We want the biaxial strain in the (001) plane at which Hg3Bi2S2Cl8 (C2/m) has a band gap of 4.871 eV, to within 0.010 eV. The runs below use GLLB-SC in GPAW. The structures used here were first relaxed with r2SCAN+D3(BJ). The tabulated values were then calculated on those fixed structures. Keep in mind that the calculations are available at -3, -2, -1 and 0 % and at no other settings.

A first calculation at 0 % returns 4.835 eV.

Starting from an extreme setting, the first result was too low. Settings on that side are exhausted by definition, so we move inward to -1 %. The result there is 4.891 eV. The search ends without a match. Settings -1 % and 0 % are adjacent and bracket the target of 4.871 eV, yet both miss the tolerance. Of the two, -1 % comes closest with 4.891 eV. Interpolating linearly between them puts the target at roughly -0.6 %.